Which of 11 crystals that contain zinc has a band gap of 2.114 eV, to within 0.090 eV? Calculations with HSEsol in VASP, one candidate at a time, answer this. Before these calculations, all structures had been relaxed using PBEsol.

Below, each candidate is listed with its known mean atomic mass.

```
candidate      structure  mean atomic mass (u)
Mg5ZnHg2Te4S4         P1                    77
MgZn3O4               Pm                    36
ZnTe            wurtzite                    96
Zn2GaIn3Te8           C2                   112
Cs2MgZnF6          Fm-3m                    47
ZnGa2Se4             I-4                    74
Mg3ZnSeS3          Pm-3m                    39
ZnS                  R3m                    49
Zn3CdSeS3           P3m1                    60
MgZnO2                Pm                    30
ZnHgTeSe            P3m1                   118
```

Among crystals that contain zinc, a higher mean atomic mass has mostly gone with a smaller band gap in earlier results. We use this to choose the next candidate.

For ZnHgTeSe, the first candidate, the calculated band gap is 0.547 eV. Too low, then, so we look for a lower mean atomic mass and pick ZnTe (96 u). The result is 2.165 eV. That makes this the crystal we were after, and the search is complete.